Setting the density of AlGaInSb3 (Imm2) through the biaxial strain in the (100) plane

The task is set for AlGaInSb3 (Imm2). At which biaxial strain in the (100) plane does its density come to 5.024 g/cm³, within 0.010 g/cm³? Calculations with PET-OMat-S in UPET are used to answer this. The runs are limited to -2, -1, 0, +1 and +2 %.

First, -2 % is tried. It gives 5.094 g/cm³. The present value is too high. The side to search is set by a known relation: stretching a crystal usually lowers its density. Accordingly 0 % is used. It yields 4.961 g/cm³. The target is placed at about -0.9 % by a straight line through the last two runs. The run at -1 %, the nearest setting, gives 5.028 g/cm³. With this, the tolerance is met after three runs. No further runs are made.